The pressure at which the density of Ba3Mg2Bi3 (P-4m2) reaches 6.202 g/cm³, within 0.060 g/cm³, is determined from calculations with PET-OMat-S in UPET. Runs can be carried out at 0, 1.5, 3, 4.5 and 6 GPa and at no other settings.

The initial run is performed at 0 GPa and gives 5.635 g/cm³.

Because pressure raises the density, and the current value is too low, the search was moved to 3 GPa. There, 6.325 g/cm³ was obtained.

The target is bracketed by the runs at 0 GPa and 3 GPa. A calculation at 1.5 GPa, between the two, gives 6.003 g/cm³.

The results for 1.5 GPa and 3 GPa, two adjacent settings, lie on either side of 6.202 g/cm³, and both lie outside the tolerance. 3 GPa gives the closest value, 6.325 g/cm³. A linear estimate between the two results places the target at about 2.4 GPa.